### The biaxial strain in the (001) plane required for a target strain normal to the plane of NbPt2Mo (Pm)

Which biaxial strain in the (001) plane gives NbPt2Mo (Pm) a strain normal to the plane of -2.301 %, within 0.200 %? Runs with MACE-MPA-0 in MACE settle the question. Calculations are available only at the following settings: -2, -1, +1 and +2 %.

The first run, at -2 %, gives 2.646 %. The result is too high, and because a crystal that is stretched in a plane usually gets thinner across it, the next setting is +1 %. It yields -1.125 %. The last two runs, joined by a straight line, meet the target at about +1.9 %. The run at +2 %, the nearest available, gives -2.183 %. The result meets the target of -2.301 % within the tolerance, so no further run is needed. The search took three runs.